To find which of 9 crystals of space group I4_1md comes within 3.0 cm⁻¹ of a minimum optical phonon frequency of 121.5 cm⁻¹, I ran r2SCAN in VASP 6.6.1 for one candidate at a time.

Previous calculations provide the mean nearest-neighbour distance for all candidates, as follows:

| candidate | mean nearest-neighbour distance (Å) |
|---|---|
| MoAs | 2.551 |
| NbN | 2.235 |
| WP | 2.457 |
| MoP | 2.452 |
| TaAs | 2.612 |
| SrPdTe | 2.906 |
| WAs | 2.555 |
| LaIrP | 2.629 |
| TaP | 2.525 |

For crystals of space group I4_1md, earlier results show a lower minimum optical phonon frequency mostly in those with a larger mean nearest-neighbour distance. The search follows this.

I started with MoP. Its minimum optical phonon frequency comes out as 149.7 cm⁻¹. Above the target. WAs has a larger mean nearest-neighbour distance, 2.555 Å, and gives 98.1 cm⁻¹. The last two results give a linear estimate of about 2.508 Å for the mean nearest-neighbour distance. Among the remaining candidates, TaP is nearest at 2.525 Å. It gives 141.1 cm⁻¹. Too high. I moved to a larger mean nearest-neighbour distance with MoAs (2.551 Å), which gives 121.8 cm⁻¹. This is the crystal in question. The search is finished after four runs.